I searched for the biaxial strain in the (0001) plane that gives SiC (P3m1) a volume per atom of 10.25 Å³, accepting a deviation of 0.03 Å³. All runs used PBEsol with GPAW. No settings other than -1.6, -0.8, 0, +0.8 and +1.6 % can be used for the runs.

At 0 %, the calculation gives 10.39 Å³. Because stretching a crystal usually gives it more volume, and the current value is too high, the appropriate next step is -0.8 %. The run there gives 10.24 Å³. The result is within the tolerance, which ends the search after two runs. For reference, interpolation between the calculated points puts the exact value of 10.25 Å³ at roughly -0.747 %.